Target: effective hole mass of 0.463 mₑ, tolerance 0.050 mₑ, among 12 crystals that contain copper. Effective hole mass is computed per candidate, using HSE06 in VASP. For each candidate, minimum direct gap is already known from earlier calculations:

| candidate | structure | minimum direct gap (eV) |
|---|---|---|
| Cu2ZnSnS4 | I-4 | 1.5 |
| CdCu2SiTe4 | Ama2 | 1.2 |
| Cu2HgSiSe4 | I-42m | 1.0 |
| Mg2InCuS4 | I-42m | 2.5 |
| GaCuO2 | R-3m | 3.8 |
| AlCuTe2 | I-42d | 2.2 |
| CuCSN | R3m | 3.7 |
| ScCuS2 | R-3m | 3.2 |
| CdCu2SiTe4 | I-42m | 1.3 |
| Cu2HgSiTe3S | Cm | 1.0 |
| Mg2AlCuS4 | I-42m | 3.5 |
| YCuS2 | R-3m | 3.7 |

For crystals that contain copper, a larger minimum direct gap has mostly gone with a larger effective hole mass in earlier results. That trend steers the selection.

1. First candidate: CdCu2SiTe4 (I-42m). Effective hole mass: 0.226 mₑ.
2. Result too low. Next candidate Cu2ZnSnS4, minimum direct gap 1.5 eV, larger than before. Result 0.435 mₑ.

Result for Cu2ZnSnS4, 0.435 mₑ, satisfies the target of 0.463 mₑ after two runs.